**Controlling the volume per atom of Sr2HfSnO6 (I4/m) by biaxial strain in the (001) plane**

Calculations with MACE-MPA-0 in MACE serve to find the biaxial strain in the (001) plane that brings the volume per atom of Sr2HfSnO6 (I4/m) to 13.401 Å³, to within 0.030 Å³. Calculations are available only at -3, -2, -1 and 0 %, so the answer must be chosen from these settings.

A first calculation at 0 % yields 13.768 Å³.
The value so far is too high. Since stretching a crystal usually gives it more volume, the next run uses −1 %, which gives 13.576 Å³.
From a linear estimate based on the last two runs, the target should lie near −1.9 %. The run at −2 %, the nearest available setting, gives 13.391 Å³.
This meets the target of 13.401 Å³ within the tolerance, and no further runs are needed.